### Finding a crystal with a set density of states near the Fermi level among films that contain zirconium

Task: among 11 films that contain zirconium, find one with a density of states near the Fermi level of 0.23 states/eV per atom ± 0.05 states/eV per atom. Each candidate is calculated separately with PBEsol in GPAW 26.7.0.

For every candidate, the mean nearest-neighbour distance is already available from previous calculations and is listed below.

```
candidate        crystal structure                     film  mean nearest-neighbour distance (Å)
ZrTiSi4(001)                  C2/m                   21.7 Å                                 2.51
ZrTaNbP3(10-10)                  –  10 Å, Zr at the surface                                 2.53
Zr2Ti3C5(001)                    –  11 Å, Zr at the surface                                 2.14
ZrGeSb(101)                 P4/nmm                   10.4 Å                                 2.79
Zr3MoC4(010)                  C2/m                    4.9 Å                                 2.14
ZrTa2Ga9(100)                 C2/m                   20.7 Å                                 2.66
ZrHf(11-20)                WC type                   11.1 Å                                 3.02
Zr9Tl2Cd(111)                    –   8 Å, Tl at the surface                                 3.04
ZrTaSi4(110)                  F222                    8.5 Å                                 2.55
ZrRuP(010)                    Pnma                    5.8 Å                                 2.45
Zr2Ag(001)                  I4/mmm                   11.9 Å                                 2.96
```

Earlier results for films that contain zirconium show that those with a larger mean nearest-neighbour distance mostly have a higher density of states near the Fermi level. This guides the choice of candidates.

ZrTaNbP3(10-10) comes first and gives 0.70 states/eV per atom. The value exceeds the target, so the next candidate has a smaller mean nearest-neighbour distance. Zr2Ti3C5(001), at 2.14 Å, gives 0.22 states/eV per atom. This crystal is the one sought, and the search ends here.